This search concerns 11 crystals that contain nitrogen, of which one with a longitudinal speed of sound within 0.2 km/s of 9.6 km/s is to be found. Each candidate is evaluated separately in SevenNet with SevenNet-0+D3(BJ).

Values of volume per atom from earlier calculations are given for all candidates in the following table.

| candidate | structure | volume per atom (Å³) |
|---|---|---|
| Sn3N4 | P6_3/m | 17.033 |
| Y6ScInN8 | R-3m | 13.858 |
| SiGe5N8 | F-43m | 9.756 |
| GaN | wurtzite | 11.522 |
| Al2Ga3InN6 | P31m | 11.690 |
| Sc3AlIn2N6 | C2/m | 11.192 |
| Y3ScAl4In4N12 | P3m1 | 11.612 |
| Mg4Si3GeN8 | P1 | 10.867 |
| Sc4AlN5 | R-3m | 10.537 |
| AlIn2PN2 | Cm | 16.927 |
| SrZnNF | P4/nmm | 14.023 |

Earlier results for crystals that contain nitrogen show that those with a larger volume per atom mostly have a lower longitudinal speed of sound. This is used to guide the choice of candidates.

The search begins with SrZnNF, giving 4.5 km/s.

As the last result is too low, Sc4AlN5, with a smaller volume per atom (10.537 Å³), was calculated next and gave 9.5 km/s.

The target of 9.6 km/s is thereby met within the tolerance, and this crystal is identified as the one sought.